Our goal is a surface energy of 1.41 J/m², within 0.05 J/m², and the candidates are 13 films with (11-20) faces. Each is calculated separately with EAM using LAMMPS 22 Jul 2025.

Earlier calculations give the mean nearest-neighbour distance of each candidate, and these values are listed in the table below.

| candidate | crystal structure | film | mean nearest-neighbour distance (Å) |
|---|---|---|---|
| FeNiCu(11-20) | P3m1 | 5.0 Å | 2.4606 |
| Ag3Au(11-20) | R-3m | 5.9 Å | 2.7612 |
| Ag(11-20) | R-3m | 4.3 Å | 2.7687 |
| Co2Ni3Cu2(11-20) | R3m | 6.2 Å | 2.4729 |
| Al6Ag(11-20) | R-3 | 7.5 Å | 2.7527 |
| MgZr(11-20) | R-3m | 10.6 Å | 3.0061 |
| PdPt(11-20) | R-3m | 9.6 Å | 2.6538 |
| TaWMo(11-20) | P3m1 | 4.5 Å | 2.7041 |
| Ru(11-20) | hcp | 5.4 Å | 2.6486 |
| NiPd(11-20) | WC type | 6.6 Å | 2.5358 |
| AlCoCu(11-20) | P3m1 | 6.7 Å | 2.5206 |
| Co2Ni2Pt(11-20) | R3m | 6.4 Å | 2.4808 |
| CoNiPt(11-20) | P3m1 | 5.2 Å | 2.4897 |

Earlier results for films with (11-20) faces show that those with a larger mean nearest-neighbour distance mostly have a lower surface energy. This trend guides the choice of which candidate to try next.

The first candidate is FeNiCu(11-20), and its surface energy comes out as 1.81 J/m². That result is too high, so a crystal with a larger mean nearest-neighbour distance comes next: NiPd(11-20), whose mean nearest-neighbour distance is 2.5358 Å. It gives 1.74 J/m². Because the last value is too high, the next candidate should have a larger mean nearest-neighbour distance. Ru(11-20), at 2.6486 Å, is chosen and yields 3.16 J/m². With Ru(11-20), the value moved away from the target rather than toward it. This shows that the mean nearest-neighbour distance is not the only factor, and the search goes on. Being above the target, the result points toward a larger mean nearest-neighbour distance, so we calculate MgZr(11-20) (3.0061 Å) and find 1.43 J/m². After four runs, MgZr(11-20) gives 1.43 J/m² and so satisfies the target of 1.41 J/m².